The question for Ga4SbAs2P (P-42m) is at which share of Ga replaced by Al its density reaches 4.2 g/cm³, within 0.1 g/cm³. We are answering it with PBE calculations in the unnamed plane-wave code. For now, the set of settings we can run is limited to 0, 25, 50, 75 and 100 %.

At 100 %, the starting point, the result is 3.5 g/cm³.

A value that is too low from the very end of the range narrows things down to one side. Our next run therefore used 50 %, and it returned 4.2 g/cm³.

We are now within the tolerance of the target, so no further runs are needed. In total the search took two runs.